Calculations with PBEsol in VASP tell us at which pressure the volume per atom of BaO (rock salt) equals 19.352 Å³ within 0.070 Å³. The available runs use 0, 1.5, 3 and 6 GPa, and nothing lies in between.

A first run at 0 GPa returns 20.673 Å³. So far the value is too high. We know that pressure lowers the volume per atom. This points to 1.5 GPa as the next setting, and it yields 20.296 Å³. Drawing a straight line through the last two results, we expect the target at about 5.3 GPa. The closest setting we can use is 6 GPa, which yields 19.354 Å³. The search ends here, since the result matches 19.352 Å³ within the tolerance.